Task: find the biaxial strain in the (0001) plane at which the mean nearest-neighbour distance of TaWMoS6 (P3m1) reaches 2.4522 Å, within 0.0010 Å. Calculations with rVV10 in Quantum ESPRESSO 7.5 answer this. The answer must come from runs at -1.5, -0.75, 0, +0.75 and +1.5 %, since these are the only settings that can be computed.

At 0 %, the result is 2.4582 Å. The current value is too high, and stretching a crystal usually moves its atoms apart. The search therefore moves to -1.5 %. The result there is 2.4473 Å. A straight-line estimate gives about -0.83 %. The nearest setting, -0.75 %, yields 2.4528 Å. With this result inside the tolerance, the search ends. It took three runs.